This search finds the biaxial strain in the (0001) plane for which the mean nearest-neighbour distance of Ga2PN (P3m1) equals 2.0669 Å within 0.0020 Å. Calculations: PBE, VASP 6.6.1. The available settings are -4.5, -3, -1.5 and 0 %. No other settings can be run.

Starting at 0 % yields 2.0897 Å. Because stretching a crystal usually moves its atoms apart, a result that is too high calls for a move toward -1.5 %. That run gives 2.0788 Å. From the last two runs, a straight line hits the target at roughly -3.1 %. At -3 %, the closest setting, the result is 2.0682 Å. So -3 % is the answer, with 2.0682 Å. That took three runs.